The question is which of 11 crystals that contain niobium has a density of states near the Fermi level of 0.449 states/eV per atom, within 0.030 states/eV per atom. We calculate the density of states near the Fermi level one candidate at a time, with rSCAN in GPAW. The crystal structures were relaxed beforehand with r2SCAN. For every candidate we already have the mean atomic mass, and the table gives it.

```
candidate,structure,mean atomic mass (u)
TiNbW2Si4,Pmm2,78
NbW,Fd-3m,138
NbAlRhRu,P4mm,81
NbAl,Cmmm,60
TiNbCu6,Pmm2,65
HfTa2NbMo4,P4/mmm,127
TaNbWMoN4,Pmm2,76
TaNbCo6,P-6m2,78
HfNbRu2Mo4,P4/mmm,107
NbRu,P4/mmm,97
NbPt,CsCl type,144
```

In earlier results for crystals that contain niobium, the mean atomic mass and the density of states near the Fermi level mostly rise together: a higher mean atomic mass tends to come with a higher density of states near the Fermi level. This informs which candidate we take.

The first candidate is TaNbWMoN4, and its density of states near the Fermi level comes out as 0.385 states/eV per atom. That is too low, so we turn to a crystal with a higher mean atomic mass: NbAlRhRu, whose mean atomic mass is 81 u. It gives 0.612 states/eV per atom. We are above the target, so we move to a lower mean atomic mass and take TiNbW2Si4 (78 u). The result is 0.457 states/eV per atom. The calculation for TiNbW2Si4 gives 0.457 states/eV per atom, close enough to 0.449 states/eV per atom, and we stop after three runs.